Goal: find the biaxial strain in the (0001) plane at which the volume per atom of LuMnIn2Ni4 (R-3m) reaches 15.564 Å³, within 0.020 Å³. Calculations with PBE in VASP answer this. The settings open to us are limited to -0.8, 0, +0.8 and +1.6 %.

The first run, at 0 %, gives 15.276 Å³.

Stretching a crystal usually gives it more volume. With the current value too low, that points to +0.8 %, which gives 15.421 Å³.

By a straight line through the last two points, the target lies at about +1.59 %. The run at +1.6 %, the closest setting available, gives 15.577 Å³.

The search ends with this run, as the result lies within the tolerance.